### Reaching a chosen lattice parameter a in ZrO2 (P2_1/c) by adjusting share of Zr replaced by Lu

Our aim is to tune the share of Zr replaced by Lu until the lattice parameter a of ZrO2 (P2_1/c) equals 5.15 Å within 0.01 Å, with every step computed using r2SCAN in the unnamed code. A run is possible at each of 0, 6.25, 12.5 and 25 %, and these are the only settings we can use.

Starting at 6.25 %, we obtain 5.19 Å. This is too high, and a single run does not tell us which way to move, so a second run is made at 12.5 %. It gives 5.22 Å. The direction proved wrong, so we go to the other side, to 0 %, where the result is 5.15 Å. With this result inside the tolerance, the search stops, having taken three runs in total.